**Search among crystals of space group P3m1 for a target minimum optical phonon frequency**

Which of 11 crystals of space group P3m1 has a minimum optical phonon frequency of 95 cm⁻¹, within 3 cm⁻¹? To answer this, PET-OMat-S calculations in UPET 0.3.1 were run for one candidate at a time. The bulk modulus of each candidate was known from earlier calculations and is listed below.

| candidate | bulk modulus (GPa) |
|---|---|
| CoPdRuSi6 | 147 |
| HfTaVC3 | 267 |
| Ti2Si3C5 | 181 |
| Co3Ni4Ge4 | 166 |
| Al3CuIr | 132 |
| Si2Ge3Pb | 52 |
| CuAuBiSb | 74 |
| Si5Ge2Sn5 | 50 |
| Ga3AsPN | 80 |
| Ta2WMoP4 | 207 |
| CdCuS2 | 62 |

Among crystals of space group P3m1, a higher bulk modulus had mostly gone with a higher minimum optical phonon frequency in earlier results. The search used this as a guide, within crystals of space group P3m1 only.

First, HfTaVC3 was calculated. Its minimum optical phonon frequency came out as 108 cm⁻¹. Since the value exceeded the target, Ta2WMoP4 was chosen for its lower bulk modulus of 207 GPa. Its result was 95 cm⁻¹. This was the crystal sought, and the search for 95 cm⁻¹ ended after two runs.